## Locating a prescribed Debye temperature among crystals that contain titanium

The aim of this search is to find which of 11 crystals that contain titanium has a Debye temperature of 518.3 K, within 20.0 K. The Debye temperature is calculated for one candidate at a time with PET-MAD-S 1.6 in UPET 0.3.1. The known values of mean atomic mass for the candidates are collected in the table below.

\begin{tabular}{lr}
\hline
candidate & mean atomic mass (u) \\
\hline
Ti2NbMoC4 (P2/m) & 41.58 \\
Hf2TiSi3 (P-3m1) & 81.52 \\
Ti2W3CN4 (P3m1) & 71.53 \\
TiMoGe2 (P4mm) & 72.27 \\
Zr2HfTiSi4 (Pm) & 65.14 \\
TiTaSi2 (R-3m) & 71.25 \\
TiTaAl3Ag (Amm2) & 69.61 \\
Ti4NbRuC3N3 (Pm) & 38.62 \\
TiNbN2 (P-3m1) & 42.20 \\
TiW2Si5Ge (I4mm) & 69.84 \\
ZrTiPt2Si4 (Pm) & 80.20 \\
\hline
\end{tabular}

For crystals that contain titanium, a higher mean atomic mass has mostly been accompanied by a lower Debye temperature in earlier results. This relation is used to direct the search.

The search started from Ti2W3CN4, for which the calculated Debye temperature is 598.9 K. The last result is too high, so a crystal with a higher mean atomic mass was taken next: ZrTiPt2Si4, with a mean atomic mass of 80.20 u. It gave 351.1 K. The last two results, taken on a straight line, point to a mean atomic mass of approximately 74.35 u. This is best matched among the remaining crystals by TiMoGe2, with 72.27 u. The result was 442.4 K. The search has concluded without a match. On the basis of the results so far and the rule that guided the search, the wanted crystal should have a mean atomic mass between 71.53 u and 72.27 u, but none of the untried candidates falls in that interval. The closest result was that of TiMoGe2, at 442.4 K.